The question was which of 10 crystals of space group Imma had a formation energy of -0.670 eV/atom, within 0.080 eV/atom. I calculated the formation energy for one candidate at a time with PBE in Quantum ESPRESSO 7.5. For every candidate the mean atomic mass was already available, as listed below.

| candidate | mean atomic mass (u) |
|---|---|
| TaNbC2 | 74 |
| Li2PdP2O7 | 25 |
| Ba2ZrHfSO5 | 66 |
| In2CO | 64 |
| ScPdIr | 115 |
| TaNbV | 108 |
| TaAl4W | 79 |
| Li2NiP2O7 | 21 |
| ScInN2 | 47 |
| Li2PtP2O7 | 32 |

In earlier results for crystals of space group Imma, the formation energy was mostly higher when the mean atomic mass was higher, which I used to pick the next candidate.

The first candidate was Li2PtP2O7, and its formation energy came out as -1.946 eV/atom. That was too low, so I took a crystal with a higher mean atomic mass next: TaNbC2, with a mean atomic mass of 74 u. It gave -0.637 eV/atom. With this crystal inside the tolerance, the search was complete after two runs.